Search over strain along [0001] under uniaxial stress for a wanted volume per atom of WSe2 (P6_3/mmc)

At which strain along [0001] under uniaxial stress would the volume per atom of WSe2 (P6_3/mmc) come to 19.674 Å³, within 0.030 Å³? This was determined by PBE+D3(BJ) calculations in VASP 6.6.1. Only the settings -3.6, -2.4, -1.2 and 0 % were available for the runs.

Starting at 0 %, the calculated value was 19.868 Å³. The current value was too high, and stretching a crystal usually gives it more volume. Accordingly, −1.2 % was chosen as the next setting. Its run gave 19.659 Å³. The tolerance was met at this point, and the search ended.